Which of 16 crystals of space group Cm has an effective electron mass of 1.04 mₑ, within 0.06 mₑ? Candidates were calculated one at a time with RPBE in GPAW. The structures used here came from an earlier relaxation with PBEsol.

Earlier calculations had already given the band gap of every candidate. These values are listed below.

| candidate | band gap (eV) |
|---|---|
| Sc2TaNbO8 | 3.414 |
| ScTaNbAlO8 | 3.443 |
| ScAlGa2O6 | 3.180 |
| Na3AgH4O4 | 1.328 |
| AlGa2InO6 | 2.340 |
| Ga3InO6 | 2.025 |
| LuGa3O6 | 2.440 |
| Al2GaIn3As3P3 | 0.664 |
| Sc2AlGaIn2N6 | 1.923 |
| Sc2TiSiO7 | 4.177 |
| AlGa2In3As3P3 | 0.370 |
| YAl2Ga4InN8 | 1.760 |
| AlGa3In2N6 | 1.210 |
| TaNbAl2O8 | 3.695 |
| ScAlGa2In2N6 | 1.430 |
| ScGa2InO6 | 2.510 |

The candidates were ordered using earlier results for crystals of space group Cm: in those, a larger band gap mostly meant a larger effective electron mass. The search began with ScAlGa2O6, which gave 0.35 mₑ. Too low, so the search moved to a larger band gap, choosing TaNbAl2O8 at 3.695 eV. It gave 1.48 mₑ. A linear estimate from the last two results pointed to a band gap of about 3.494 eV. The nearest remaining candidate was ScTaNbAlO8 (3.443 eV), which gave 1.22 mₑ. By a straight line through the last two points, the target lay at a band gap of about 3.269 eV. Among the remaining candidates Sc2TaNbO8 was nearest (3.414 eV) and gave 1.08 mₑ. That result was within the tolerance, and the search among the crystals ended with this one.